**Finding the strain along [111] under uniaxial stress that gives BaZrO3 (cubic perovskite) a set uniaxial stress**

Using PET-OMat-S in UPET 0.3.1, we searched for the strain along [111] under uniaxial stress giving a uniaxial stress of -2.26 GPa for BaZrO3 (cubic perovskite), to within 0.20 GPa. Runs were possible only at -1, -0.5, +0.5 and +1 %.

A first run at -0.5 % gave -1.04 GPa.

The result so far was too high. It is known that more stretching needs more tensile stress, so -1 % was chosen next and gave -2.13 GPa.

This met the target of -2.26 GPa within the tolerance after two runs in total.